At which biaxial strain in the (100) plane does ZnSnF6 (Pm) reach a band gap of 1.86 eV, to within 0.01 eV? This is settled by PBE calculations run in the unnamed plane-wave code. Of all possible settings, only -4.5, -3, -1.5 and 0 % can be used in a run.

Run 1, at 0 %, comes out at 1.76 eV. With the starting run at the edge of the range and its value too low, all remaining candidates lie on one side. Result for −3 %: 1.86 eV. That is within tolerance, so the search stops here.